Among 17 crystals of four elements, which one reaches a formation energy of -1.569 eV/atom, to within 0.100 eV/atom? Candidates are calculated one by one with MACE-MPA-0+D3(BJ) in MACE.

Earlier calculations provide the mean nearest-neighbour distance for all candidates, listed here.

<table>
<tr><th>candidate</th><th>mean nearest-neighbour distance (Å)</th></tr>
<tr><td>SrHfAl2O6 (P4/mmm)</td><td>1.9810</td></tr>
<tr><td>GePbAsP (R3m)</td><td>2.4555</td></tr>
<tr><td>Sc2GaInSe6 (P-6m2)</td><td>2.6176</td></tr>
<tr><td>ZrSn2Se3S3 (Cm)</td><td>2.6058</td></tr>
<tr><td>GaIn4Sb2As3 (Cm)</td><td>2.6159</td></tr>
<tr><td>Zn3AlInO6 (R3m)</td><td>1.9905</td></tr>
<tr><td>TaNbAl2O8 (Cm)</td><td>1.8772</td></tr>
<tr><td>YScGaN3 (Imm2)</td><td>2.1914</td></tr>
<tr><td>Ga2In2Sb3As (R3m)</td><td>2.6588</td></tr>
<tr><td>MgBeHg2S4 (P3m1)</td><td>2.3440</td></tr>
<tr><td>Ca2TiSnO6 (Fm-3m)</td><td>2.1134</td></tr>
<tr><td>BaGeCO (P3m1)</td><td>2.1168</td></tr>
<tr><td>SrCaTi2O6 (Fm-3m)</td><td>2.1067</td></tr>
<tr><td>Ba2CuAgO3 (Cm)</td><td>2.0801</td></tr>
<tr><td>In2CdSnO6 (P-3m1)</td><td>2.1311</td></tr>
<tr><td>Mg2ZnCd5O8 (Pm)</td><td>2.0643</td></tr>
<tr><td>Al2Ga2InP5 (Pm)</td><td>2.3747</td></tr>
</table>

Among crystals of four elements, the mean nearest-neighbour distance and the formation energy have mostly risen together in earlier results: where the mean nearest-neighbour distance is larger, the formation energy is usually higher. The search uses this as a guide. Starting with BaGeCO, the formation energy is -0.616 eV/atom. That is too high, so the next candidate should have a smaller mean nearest-neighbour distance: TaNbAl2O8, with 1.8772 Å. It gives -3.041 eV/atom. A linear estimate from the last two results gives a mean nearest-neighbour distance of about 2.0226 Å. The closest remaining candidate is Zn3AlInO6 (1.9905 Å). Its result is -1.778 eV/atom. Below target. The next choice is Mg2ZnCd5O8, with a larger mean nearest-neighbour distance of 2.0643 Å, giving -1.599 eV/atom. So this is the crystal that fits the target of -1.569 eV/atom. The search ends after four runs.